Finding the biaxial strain in the (001) plane that gives Mg3As2 (Pn-3m) a set mean nearest-neighbour distance

At which biaxial strain in the (001) plane would the mean nearest-neighbour distance of Mg3As2 (Pn-3m) come to 2.676 Å, within 0.002 Å? We answered this with r2SCAN runs in VASP. The search was limited to the settings for which runs were possible, namely 0, +0.8, +1.6 and +2.4 %.

At 0 %, the first result was 2.666 Å. +1.6 % came next and gave 2.686 Å. It was chosen because the value had been too low and stretching a crystal usually moves its atoms apart.

A linear estimate from the last two runs put the target near +0.80 %, so we ran at +0.8 %, the closest setting available. It gave 2.675 Å. The value was within the tolerance, which ended the search.